Among 9 crystals that contain selenium, one is sought with a minimum direct gap of 0.20 eV, within 0.02 eV. Since each minimum direct gap must be calculated with PBEsol in PySCF, the candidates are taken one by one. The geometries entering these calculations come from an earlier relaxation with PBE. The following table gives the known mean atomic mass of every candidate.

```
candidate,structure,mean atomic mass (u)
KSbSe2,P2/c,79.70
Pb2SeS,R-3m,131.36
La2Se2S,P-6m2,93.56
ZnPbSe2,P3m1,107.63
Cd2PbSeS2,P3m1,95.85
LaCuSeO,P4/nmm,74.36
TaCu3Se4,P-43m,85.93
CdPb5Se2S4,C2/m,119.55
Zn2SeS,P6_3mc,60.45
```

Among crystals that contain selenium, a higher mean atomic mass has mostly been found together with a smaller minimum direct gap in earlier results. The search makes use of this.

Starting with LaCuSeO, the minimum direct gap is found to be 1.37 eV. The result exceeds the target. The next candidate therefore has a higher mean atomic mass: Pb2SeS (131.36 u), which gives 0.21 eV. This agrees with the target of 0.20 eV within the tolerance, which identifies the crystal sought after two runs.